To find a crystal among 15 crystals of three elements whose effective hole mass equals 2.284 mₑ within 0.060 mₑ, we calculated the effective hole mass candidate by candidate using PBE in VASP 6.6.1. The candidates and their minimum direct gap, taken from earlier calculations, are summarised in the following table.

| candidate | minimum direct gap (eV) |
|---|---|
| MgCd3S4 (Amm2) | 1.5 |
| Bi2SeO2 (I4/mmm) | 1.3 |
| K3IBr2 (P-3m1) | 3.7 |
| AlIn5P6 (P-4m2) | 0.8 |
| Zr3Si3N8 (C2) | 1.6 |
| B3SbP2 (Cc) | 1.3 |
| Cu3I2Br (Imm2) | 0.9 |
| YAl4N5 (Immm) | 1.9 |
| KLiS2 (P3m1) | 1.2 |
| Si2N2O (Cmc2_1) | 4.9 |
| Ba2ZnN2 (I4/mmm) | 0.6 |
| MgBe3O4 (P3m1) | 4.6 |
| Al8As7P (Pm) | 1.5 |
| KNbS3 (R3m) | 1.4 |
| HfZnP2 (R3m) | 1.5 |

Since earlier results for crystals of three elements show that a larger effective hole mass is mostly found where the minimum direct gap is larger, the search was directed accordingly. The search started with Zr3Si3N8, whose effective hole mass comes out as 1.480 mₑ. The value falls short of the target, and we therefore selected K3IBr2, whose minimum direct gap of 3.7 eV is larger. Its calculation gives 1.545 mₑ. As the value lies below the target, the search continued with Si2N2O, which has a larger minimum direct gap of 4.9 eV and gives 2.323 mₑ. Its value matches the target of 2.284 mₑ within the tolerance, so this is the crystal that was sought.